### Finding the biaxial strain in the (11-20) plane at which CoCu (WC type) reaches a given Fermi velocity

At which biaxial strain in the (11-20) plane does the Fermi velocity of CoCu (WC type) reach 4.880 ×10⁵ m/s, within 0.008 ×10⁵ m/s? r2SCAN calculations in Quantum ESPRESSO answer this. Relaxation of the crystal structures was done first, with PBEsol. Calculations are available only at the following settings: -2.4, -1.6, -0.8 and 0 %.

The search begins at -2.4 %, with a result of 4.774 ×10⁵ m/s. Because the first setting lay at the limit of the range and the value came out too low, only one side is left to search. The run at -1.6 % gives 4.838 ×10⁵ m/s. By a linear estimate, the target lies at about -1.08 %. The next run uses the nearest available setting, -0.8 %, and gives 4.883 ×10⁵ m/s. With this value inside the tolerance, the search is complete after three runs.